**Finding the biaxial strain in its plane that gives PbIF (single layer) a set electron affinity**

The biaxial strain in its plane is sought at which the electron affinity of PbIF (single layer) comes to 4.240 eV (tolerance 0.010 eV). Method: PBE in VASP. Runs are possible only at -1.5, -0.75, 0, +0.75 and +1.5 %.

Start at +1.5 %, which gives 4.327 eV.

Since the first run, at an end setting, already gave a value that is too high, only one side is left. Next: +0.75 %, giving 4.283 eV.

The last two runs, joined by a straight line, point to about +0.02 %. At 0 %, the closest available, the result is 4.235 eV.

The result is close enough to 4.240 eV, so the search is complete after three runs.